At which biaxial strain in its plane does the effective hole mass of Bi2Te2Se (single layer) reach 0.286 mₑ, within 0.004 mₑ? This is answered with LDA calculations in GPAW. Calculations can be carried out only at the following settings: -0.75, 0, +0.75 and +1.5 %.

The first run, at 0 %, gives 0.296 mₑ. Too high so far. With only one run the direction is unknown, so -0.75 % is tried next and gives 0.287 mₑ. The search is complete, since this value is within the tolerance.